**Locating a chosen mean nearest-neighbour distance within crystals of four elements**

Which of 14 crystals of four elements has a mean nearest-neighbour distance of 2.204 Å, within 0.030 Å? To answer this, I calculated the mean nearest-neighbour distance of one candidate after another with PBEsol in VASP. The following table lists the mean atomic mass of each candidate, which was known before the search.

| candidate | structure | mean atomic mass (u) |
|---|---|---|
| Al8Sb6AsP | Amm2 | 65.77 |
| HfSnPb3O7 | I4mm | 85.90 |
| MgZnHF3 | Cmcm | 24.61 |
| ZrTiCr2N4 | Pmm2 | 37.39 |
| Zr2HfTiN4 | I4/mmm | 58.10 |
| Sc2GaInN4 | R-3m | 41.31 |
| CrCoRuSi | F-43m | 60.02 |
| GaIn2Sb2As | I-4m2 | 102.97 |
| SiGeSnN4 | Cc | 39.35 |
| AlGaSbP | P3m1 | 62.36 |
| MgTiAl2O6 | R-3 | 22.21 |
| Ba2Sr2CaO5 | Cm | 57.00 |
| MnCoNiPd | P4mm | 69.75 |
| MgSc4ZnS8 | F-43m | 37.57 |

For crystals of four elements, earlier calculations show that the mean nearest-neighbour distance mostly rises with the mean atomic mass: a higher mean atomic mass usually comes with a larger mean nearest-neighbour distance. This guided my choice. For the first candidate, Al8Sb6AsP, the calculation gives 2.543 Å. Since the result exceeds the target, the next candidate has a lower mean atomic mass. I took SiGeSnN4 (39.35 u) and obtained 1.800 Å. A straight line through the last two results puts the target at a mean atomic mass of about 53.72 u. Of the remaining candidates, Ba2Sr2CaO5 comes nearest (57.00 u), and it gives 2.489 Å. The last two results, joined by a straight line, point to a mean atomic mass of about 49.70 u. Among those left, Sc2GaInN4 is closest, at 41.31 u. It yields 2.216 Å. That is within the tolerance of the target, and I stopped the search at this crystal.